Which value of the biaxial strain in the (0001) plane brings CoNiSe2 (P-3m1) to the wanted volume per atom

To see where the volume per atom of CoNiSe2 (P-3m1) comes to 15.30 Å³ within 0.04 Å³, I varied the biaxial strain in the (0001) plane and calculated each case with PET-OMat-S in UPET 0.3.1. Runs are possible only at -1, 0, +1 and +2 %.

Starting at 0 %, I got a value of 15.01 Å³. The last result was too low, and since stretching a crystal usually gives it more volume, +1 % was the sensible next setting. That run gave 15.18 Å³. Following a straight line through the last two results, I expected the target near +1.7 %. So I tried +2 %, the nearest setting, and got 15.37 Å³. I ended without a setting that works. +1 % and +2 % are adjacent settings whose results bracket 15.30 Å³, yet both miss the tolerance. +2 % comes closest at 15.37 Å³, and interpolating linearly puts the target near +1.6 %.